Finding the strain along [100] under uniaxial stress that gives LaGa2Ag3O6 (C2/m) its wanted density

This search targets a density of 6.63 g/cm³, within 0.01 g/cm³, for LaGa2Ag3O6 (C2/m). The variable is the strain along [100] under uniaxial stress, and PET-OMat-S calculations in UPET 0.3.1 supply each value. Runs are available at -2, -1, 0, +1 and +2 % and at no other settings.

A first run at 0 % returns 6.66 g/cm³. The value so far is too high. Since stretching a crystal usually lowers its density, the search moves to +1 %, which gives 6.63 g/cm³. The value now falls within the tolerance, which ends the search after two runs.